The aim is a crystal among 10 crystals that contain zirconium whose bulk modulus is 153 GPa, within 5 GPa. The bulk modulus is obtained with PET-OMat-S+D3(BJ) in UPET 0.3.1 for one candidate after another.

Earlier calculations provide the mean nearest-neighbour distance of all candidates. They are listed here.

```
candidate,mean nearest-neighbour distance (Å)
BaCaZr2O6 (P4/mmm),2.2365
BaSrZr2O6 (P4/mmm),2.2614
ZrTiCo2P2 (P-4m2),2.3741
ZrHfSn4Se4S8 (Cm),2.6020
ZrHf2S6 (C2/m),2.5384
Zr3Ge3N8 (R3),1.8990
ZrHf3Se3S5 (Cm),2.5718
ZrHf3Se8 (P-3m1),2.6700
ZrHf3Si4S4 (I4mm),2.5754
ZrHfNi2Sn2 (R3m),2.6135
```

The choice among crystals that contain zirconium is guided by earlier results. Within crystals that contain zirconium, a larger mean nearest-neighbour distance mostly comes with a lower bulk modulus.

The search starts with ZrHf2S6, which gives 42 GPa. Too low, so the search moves to a smaller mean nearest-neighbour distance. BaCaZr2O6, with 2.2365 Å, gives 157 GPa. The crystal matches the target of 153 GPa. The search ends after two runs.